I looked for the biaxial strain in the (0001) plane that brings the density of B6PN5 (R3) to 3.56 g/cm³, within 0.01 g/cm³, using GFN1-xTB in tblite. Keep in mind that runs are only possible at -3.6, -2.4, -1.2 and 0 %, so the answer has to be one of those settings.

Starting at 0 %, the result is 3.34 g/cm³. The value so far is too low. Since stretching a crystal usually lowers its density, the next setting to try is -2.4 %, which gave 3.48 g/cm³. Drawing a straight line through the last two results puts the target at roughly -3.8 %. The closest available setting, -3.6 %, gives 3.56 g/cm³. That meets the target: -3.6 % gives 3.56 g/cm³, against 3.56 g/cm³, after three runs.